**Locating a crystal with a given mean nearest-neighbour distance among crystals that contain iridium**

Among 15 crystals that contain iridium, the one with a mean nearest-neighbour distance of 2.5609 Å, within 0.0200 Å, is sought. The mean nearest-neighbour distance is calculated for one candidate at a time, with MACE-MPA-0 in MACE.

The mean atomic mass of each candidate is available beforehand. It is shown here.

```
candidate,mean atomic mass (u)
CoIr2Ru (C2/m),136.1
Co3Ir (P3m1),92.3
PdIrSi2 (Pmn2_1),88.7
MnIr3 (P6_3/mmc),157.9
KIr4O8 (I4/m),72.0
CdHgIr2O6 (Amm2),79.3
Ir3Se8 (R-3),109.9
Sr3Ir2O7 (I4/mmm),63.3
Al5Ni2Pt2Ir (Cm),83.5
Sr2TiIrO6 (P4/mmm),51.1
CaIrSO2 (P4/mmm),59.3
CoNi5PdIrSi8 (Pm),54.7
IrSO (Cmmm),80.1
GaIr3Ge2 (P6/mmm),131.9
Al3CoNiIr (P3m1),65.1
```

It has been found for crystals that contain iridium that, where the mean atomic mass is higher, the mean nearest-neighbour distance is mostly larger as well. This guides the search.

1. For KIr4O8, taken first, a mean nearest-neighbour distance of 2.0803 Å is found.
2. Too low a value is found. Next comes GaIr3Ge2, whose mean atomic mass is higher, at 131.9 u. The result is 2.5724 Å.

The crystal sought has therefore been found.